At which strain along [001] under uniaxial stress does the transverse strain of LiInO2 (I4_1/amd) reach 0.47 %, within 0.05 %? This section answers the question with PBE calculations in SIESTA. Calculations are available only at -2, -1, +1 and +2 %.

At +1 %, the starting point, the value is −0.23 %. It is known that a crystal that is stretched in one direction usually shrinks across it. Given a result that is too low, the search continued with −2 %, which gave 0.45 %. The value falls within the tolerance, which ends the search after two runs.